To find the strain along [110] under uniaxial stress that gives Ti (fcc) a volume per atom of 16.741 Å³ within 0.006 Å³, I ran PBEsol calculations in GPAW. Settings other than -0.8, 0, +0.8 and +1.6 % cannot be run.

The first run, at 0 %, gives 16.660 Å³. The value so far is too low. Since stretching a crystal usually gives it more volume, the next run was +1.6 %, which gave 16.743 Å³. That is close enough to 16.741 Å³, so no further runs are needed. Interpolated between the runs, the value 16.741 Å³ falls at about +1.561 %.